Among 12 crystals of space group R32, we look for one with a maximum zone-centre phonon frequency without LO shift of 312.67 cm⁻¹ within 50.00 cm⁻¹. PET-OMat-S calculations in UPET 0.3.1 handle one candidate after the other.

From earlier calculations, the mean nearest-neighbour distance of every candidate is known:

\begin{tabular}{lr}
\hline
candidate & mean nearest-neighbour distance (Å) \\
\hline
LaTi2PbO6 & 2.11 \\
SrTiIn2O6 & 2.02 \\
LiMnC2O6 & 1.47 \\
LiFeC2O6 & 1.47 \\
V2Ga3As3 & 2.61 \\
Zr3Hf2Al & 3.03 \\
HfFe2PbO6 & 2.03 \\
V2Al3As3 & 2.57 \\
Al5Mo & 2.72 \\
TaW2N3 & 2.21 \\
V2In3As3 & 2.68 \\
Au5Bi & 2.93 \\
\hline
\end{tabular}

Among crystals of space group R32, a larger mean nearest-neighbour distance mostly goes with a lower maximum zone-centre phonon frequency without LO shift, according to earlier results. The search uses this to pick candidates.

First, we calculate V2Al3As3 and obtain 380.53 cm⁻¹.

The result exceeds the target. We pick V2Ga3As3, with a larger mean nearest-neighbour distance of 2.61 Å, and obtain 263.58 cm⁻¹.

This crystal reaches the target of 312.67 cm⁻¹ within the tolerance, and the search stops.